At which thickness of a film with (010) faces does the electron affinity of MgZn2O3 (Imm2) reach 4.23 eV, within 0.02 eV? Calculations with HSE06@PBE in GPAW 26.7.0 answer this. The crystal structures were relaxed beforehand with r2SCAN, a different method from the one used for these values. Calculations are available only at the following settings: 4.8, 9.7, 14.5 and 19.4 Å.

The search begins at 19.4 Å, where the result is 4.28 eV. Since the first run already sat at one end of the range of settings and its value was too high, the remaining candidates all lie on one side of it. Of these, 9.7 Å comes next, and it gives 4.09 eV. One of the runs at 9.7 Å and 19.4 Å is above the target and the other below, so 14.5 Å, between them, comes next. It gives 4.22 eV. This is within the tolerance of the target, so the search ends here.